The biaxial strain in the (010) plane that gives MnFe3 (Pmm2) a chosen volume per atom

At which biaxial strain in the (010) plane does the volume per atom of MnFe3 (Pmm2) reach 10.28 Å³? A deviation of 0.03 Å³ is allowed. The runs use PBE in GPAW. The settings at which a calculation may be performed are restricted to -1.6, -0.8, 0, +0.8 and +1.6 %.

The first run is at +1.6 %. It gives 10.65 Å³.

So far the result was too high. It is known that stretching a crystal usually gives it more volume. That pointed to +0.8 % as the next setting. The run gave 10.53 Å³.

A linear estimate from the last two runs points to about -0.87 %. The run at -0.8 % is the nearest possible. Its value is 10.27 Å³.

The target is 10.28 Å³, and this is within the tolerance. We stop here.

The table below lists every run. The runs appear in the order in which they were made.

| strain (%) | volume per atom (Å³) |
|---|---|
| 1.6 | 10.65 |
| 0.8 | 10.53 |
| -0.8 | 10.27 |